A search over the biaxial strain in the (010) plane for a given density of WMoO6 (Pmm2)

Using PBE in VASP, we searched for the biaxial strain in the (010) plane at which the density of WMoO6 (Pmm2) equalled 5.318 g/cm³ within 0.007 g/cm³. Calculations were limited to the settings 0, +0.5, +1 and +1.5 %.

Starting at 0 %, we found 5.407 g/cm³.
The result so far was too high. Since stretching a crystal usually lowers its density, the next run used +1 %, which gave 5.319 g/cm³.
The value was within the tolerance of the target, which ended the search.